This search targets a maximum zone-centre phonon frequency without LO shift of 385.8 cm⁻¹ (within 2.0 cm⁻¹) for AlAs (zinc blende) by varying the pressure. All runs use PBE+D3(BJ) in Quantum ESPRESSO 7.5. Only the settings 0, 2, 4 and 6 GPa could be computed, so the answer has to be chosen from among them.

My first run, at 2 GPa, gives 370.6 cm⁻¹. Since the result is too low and one run does not indicate the direction, I add a run at 4 GPa, which gives 380.6 cm⁻¹. Since the previous step went the right way but not far enough, the next run is at 6 GPa. The result is 390.0 cm⁻¹. I could not find a setting that reaches 385.8 cm⁻¹ within the tolerance. The neighbouring settings 4 GPa and 6 GPa bracket the target, yet both miss it. I report 6 GPa as the closest, at 390.0 cm⁻¹, and a straight line between the two results crosses the target at roughly 5.1 GPa.